Which of the crystals that contain mercury has the volume per atom we are after?

Out of 12 crystals that contain mercury, which one comes to a volume per atom of 32.853 Å³, within 0.300 Å³? We check the candidates one after another with Stillinger-Weber in LAMMPS 22 Jul 2025.

The table below gives the mean atomic mass, which is known for all candidates:

```json
[
  {"candidate": "CdHg4Se5 (R3m)", "mean atomic mass (u)": 130.96},
  {"candidate": "ZnCd3HgTe5 (P1)", "mean atomic mass (u)": 124.12},
  {"candidate": "CdHg2Se2S (Imm2)", "mean atomic mass (u)": 117.27},
  {"candidate": "ZnCdHgSe3 (C222_1)", "mean atomic mass (u)": 102.55},
  {"candidate": "Hg4TeS3 (P-4m2)", "mean atomic mass (u)": 128.27},
  {"candidate": "Zn4Hg2TeSe5 (P3m1)", "mean atomic mass (u)": 98.76},
  {"candidate": "Cd2Hg2TeSe3 (Pm)", "mean atomic mass (u)": 123.81},
  {"candidate": "Cd5Hg2Te6Se (Imm2)", "mean atomic mass (u)": 129.13},
  {"candidate": "Zn3Cd2HgTe6 (P3m1)", "mean atomic mass (u)": 115.60},
  {"candidate": "ZnHg3TeSe2S (Pm)", "mean atomic mass (u)": 123.09},
  {"candidate": "Cd2Hg3Te2Se3 (R3m)", "mean atomic mass (u)": 131.87},
  {"candidate": "Zn5HgTeSe5 (P3m1)", "mean atomic mass (u)": 87.50}
]
```

For crystals that contain mercury, earlier results show that mean atomic mass and volume per atom tend to rise together: a higher mean atomic mass mostly means a larger volume per atom. We use this to pick the next candidate.

The search begins with Zn5HgTeSe5, giving 24.603 Å³. Since the value falls short, we look for a higher mean atomic mass and choose Cd5Hg2Te6Se, with 129.13 u. Its result is 32.937 Å³. This crystal fits the target of 32.853 Å³, and the search ends here.